Target: a band gap of 2.3 eV, within 0.2 eV. Candidates: 12 crystals that contain magnesium. Each is calculated in turn with HSE06 in the unnamed plane-wave code. Before these calculations, all structures were relaxed with r2SCAN. The mean atomic mass is available for all candidates. The table shows it.

```
candidate,structure,mean atomic mass (u)
MgNiSb,half-Heusler,68.25
MgSc2GeO6,P2_1/c,28.28
Ca3Mg3N4,C2,24.92
MgCN2,R-3m,16.08
MgAg2SnTe4,I-42m,108.64
Mg2ZnCd2Te5,R3m,97.68
CaMgC4,Cmmm,18.74
Mg3ZnS4,P-43m,33.32
BaMgGe,P4/nmm,78.09
MgGa2SiN4,I-42m,30.98
LaMg2Zn2,I4/mmm,63.66
MgZn2Cd2Te5,R3m,101.79
```

Among crystals that contain magnesium, a higher mean atomic mass mostly goes with a smaller band gap. Earlier results show this. The search uses it as a guide.

1. Run 1: BaMgGe. Result: 0.0 eV.
2. Too low. The next pick is Mg3ZnS4, whose mean atomic mass is lower, at 33.32 u. It gives 4.1 eV.
3. The target should lie near a mean atomic mass of 52.98 u, by a straight line through the last two results. LaMg2Zn2 has 63.66 u, the nearest value left. The calculation gives 0.0 eV.

After three runs, the search is closed without a result. By the guiding rule and the values obtained, the wanted crystal should have a mean atomic mass between 33.32 u and 63.66 u. No remaining candidate has a mean atomic mass in that range. The nearest value came from Mg3ZnS4, at 4.1 eV.